A survey of crystals with the zinc-blende structure for a chosen minimum direct gap

The aim is to identify one of 11 crystals with the zinc-blende structure with a minimum direct gap of 5.184 eV, accurate to 0.200 eV, and PBE0 calculations in VASP 6.6.1 are carried out candidate by candidate. Before these calculations, all structures were relaxed using PBEsol.

The following table records the mean atomic mass, already known for every candidate.

\begin{tabular}{lr}
\hline
candidate & mean atomic mass (u) \\
\hline
ZnO & 41 \\
ZnTe & 96 \\
BP & 21 \\
LiBr & 43 \\
BAs & 43 \\
SnC & 65 \\
ZnS & 49 \\
CdO & 64 \\
MgS & 28 \\
BeS & 21 \\
CuBr & 72 \\
\hline
\end{tabular}

Among crystals with the zinc-blende structure, earlier results indicate that a higher mean atomic mass mostly goes together with a smaller minimum direct gap, which served as a guide in selecting the next candidate. The first calculation, for CdO, returns 1.653 eV. Since the target is undershot, the next candidate is BP, whose mean atomic mass is lower at 21 u, and it returns 5.069 eV. As this result meets the target within the tolerance, this crystal is the one being looked for, and the search was complete after two runs.